For Fe7Co (Im-3m), the strain along [110] under uniaxial stress giving a density of 7.954 g/cm³ within 0.005 g/cm³ is sought by calculation (MACE-MPA-0, MACE 0.3.16). Settings that can be run are limited to -3, -2, -1 and 0 %.

Starting at 0 %, the result is 7.893 g/cm³. With the value too low, -1 % is taken next, since stretching a crystal usually lowers its density. Obtained: 7.926 g/cm³. From a linear estimate through the last two points, the target lies at about -1.8 %. The nearest setting available is -2 %, which gives 7.957 g/cm³. That meets the target 7.954 g/cm³ within tolerance. Search stopped after three runs.

All runs described above are listed below in the order they were made.

```
strain (%)	density (g/cm³)
0	7.893
-1	7.926
-2	7.957
```